Pressure needed for a chosen band gap in NaCl (zinc blende)

At which pressure does the band gap of NaCl (zinc blende) reach 4.71 eV, within 0.06 eV? We answer this with PBE calculations in the unnamed code. We can only run the calculations at -2, -1, 0, 0.9, 2.1, 4.5, 9, 15, 22.5 and 30 GPa.

A first calculation at 0 GPa returns 4.85 eV. The value is too high, but the direction is not yet known. A second run at −2 GPa gives 4.46 eV.

The linear estimate is about −0.72 GPa. We use −1 GPa, the nearest setting, and obtain 4.69 eV. This lies within the tolerance of the target. The search took three runs.

Below is the full list of runs, in the order they were made.

```
pressure (GPa)  band gap (eV)
0                        4.85
−2                       4.46
−1                       4.69
```